## Finding the biaxial strain in the (001) plane that gives SnPbI2Br2 (Pm) the wanted density

We look for the biaxial strain in the (001) plane at which SnPbI2Br2 (Pm) has a density of 5.14 g/cm³, within 0.01 g/cm³, and run rev-vdW-DF2 calculations in CP2K to find it. Only 0, +0.8, +1.6 and +2.4 % are available as settings for the runs.

The first run, at 0 %, gives 5.21 g/cm³.

So far the result is too high. We know that stretching a crystal usually lowers its density, so the next run uses +1.6 % and gives 5.14 g/cm³. That is within the tolerance, so no further runs are needed.